**How to search crystals that contain germanium for a target band gap**

Our goal is a crystal with a band gap of 1.956 eV, within 0.100 eV, chosen from 14 crystals that contain germanium. The calculations use MS2 in GPAW 26.7.0, and we run them for one candidate at a time. The crystal structures used here were relaxed beforehand with a different method, r2SCAN.

The following table gives the mean atomic mass of each candidate. These values are known before the search begins.

| candidate | structure | mean atomic mass (u) |
|---|---|---|
| Mg2GeSnO6 | Cc | 33.6 |
| MgCu2GeTe4 | I-42m | 91.8 |
| Ge3N4 | P6_3/m | 39.1 |
| ZrSi5Ge6 | P3m1 | 55.6 |
| TiGe | NiAs type | 60.2 |
| SiGe5 | P3m1 | 65.2 |
| TaWSi3Ge | Cm | 86.9 |
| RbGeI3 | R3m | 107.8 |
| WMoSi3Ge | Amm2 | 72.8 |
| SiGeO4 | Cmmm | 27.5 |
| Si5GeC6 | P3m1 | 23.8 |
| GeSn | zinc blende | 95.7 |
| Si5Ge | P-6m2 | 35.5 |
| Ge3As4 | P6_3/m | 73.9 |

Earlier calculations on crystals that contain germanium show a trend that guides our choice: crystals of this kind with a higher mean atomic mass mostly have a smaller band gap.

First we take TaWSi3Ge, for which the band gap is 0.000 eV. Too low. So the next pick has a lower mean atomic mass. Si5Ge, with 35.5 u, gives 0.816 eV. Since the value is too low, a crystal with a lower mean atomic mass is chosen next. This is Si5GeC6, with 23.8 u, and it gives 2.008 eV. This lies close enough to 1.956 eV, so the search ends with this crystal after three runs.